In this exercise, the phonon-limited resistivity at 300 K of 8 crystals with the fcc structure is calculated one at a time with r2SCAN in the unnamed code until one comes within 1.00 μΩ cm of 39.83 μΩ cm. The table below lists the Fermi velocity of every candidate, taken from earlier calculations.

```
candidate  mean Fermi velocity (×10⁵ m/s)
Na                                   11.1
Cu                                   11.4
Hf                                    4.6
Au                                   14.2
Re                                    7.7
Ti                                    3.5
Li                                    8.8
Ag                                   14.7
```

Among crystals with the fcc structure, earlier results show that a higher Fermi velocity mostly goes with a lower phonon-limited resistivity at 300 K. We use this to choose the next candidate.

As a first candidate, Na gives 2.81 μΩ cm.

That is too low, so the next candidate should have a lower Fermi velocity: Hf, with 4.6 ×10⁵ m/s. It gives 30.21 μΩ cm.

Since the result is too low, we pick a crystal with a lower Fermi velocity, namely Ti (3.5 ×10⁵ m/s), and get 39.80 μΩ cm.

Here the search ends, since this is the crystal we wanted.